The strain normal to the plane of Zr3Si3N8 (R3) should come to -0.694 %, within 0.100 %. The question is which biaxial strain in the (0001) plane achieves this, and PET-OMAD-S calculations in UPET settle it. Runs were possible at a fixed set of values, namely -2.4, -1.2, +1.2 and +2.4 %.

The first run, at -2.4 %, gives 1.172 %.

The value stands too high at this point. Because a crystal that is stretched in a plane usually gets thinner across it, the right move is clear. The search goes to -1.2 %. There it finds 0.474 %.

A linear estimate from the last two runs puts the target near +0.8 %. We run at +1.2 %, the nearest setting. The result is -0.653 %.

It lies within the tolerance of the target. No further run is needed.